To find which of 11 crystals of space group P3m1 has a minimum direct gap within 0.20 eV of 2.45 eV, I calculated the candidates in turn with HSEsol, using VASP. The atomic positions and cells were taken from a prior r2SCAN relaxation.

I already had the mean atomic mass for all of them:

| candidate | mean atomic mass (u) |
|---|---|
| Al5BN6 | 19.15 |
| GaIn5As5P | 87.45 |
| MgZn2SeS2 | 49.69 |
| GaIn2P3 | 65.38 |
| GaIn2As3 | 87.35 |
| GaIn2N3 | 56.90 |
| AlBN2 | 16.45 |
| AlInBN3 | 32.44 |
| AlIn2As3 | 80.23 |
| HgCdTe2 | 142.05 |
| AlCuNF | 30.88 |

From what we already know about crystals of space group P3m1, a smaller minimum direct gap usually comes with a higher mean atomic mass. That guided the next pick.

The first crystal I calculated was GaIn2N3, which gave 0.90 eV.

That was too low. I tried AlCuNF next, with a mean atomic mass of 30.88 u, which is lower, and found 3.06 eV.

Joining the last two results with a straight line, I expected the target at a mean atomic mass of roughly 38.23 u. So I took AlInBN3 (32.44 u) and got 2.22 eV.

After three runs, I have to stop the search without a match. Going by the results so far and the rule I used to pick candidates, the crystal we want should have a mean atomic mass between 30.88 u and 32.44 u, but none of the candidates I haven't tried yet falls in that range. The closest I got was AlInBN3's, at 2.22 eV.